**Finding the biaxial strain in the (001) plane that gives CsK3Cl4 (Pm-3m) the wanted in-plane stress**

This search looks for the biaxial strain in the (001) plane that gives CsK3Cl4 (Pm-3m) an in-plane stress of -0.655 GPa, within 0.060 GPa. All runs use PBE in VASP 6.6.1. Runs can only be done at the following settings: -1.6, -0.8, +0.8 and +1.6 %.

At +0.8 %, the first calculation gives 0.276 GPa. We know that more stretching needs more tensile stress. With the current value too high, that points toward -0.8 %, which comes out at -0.313 GPa. The last two runs, joined by a straight line, point to about -1.73 %. So we take -1.6 %, the closest available setting, which gives -0.666 GPa. This is close enough to the target of -0.655 GPa, which ends the search after three runs.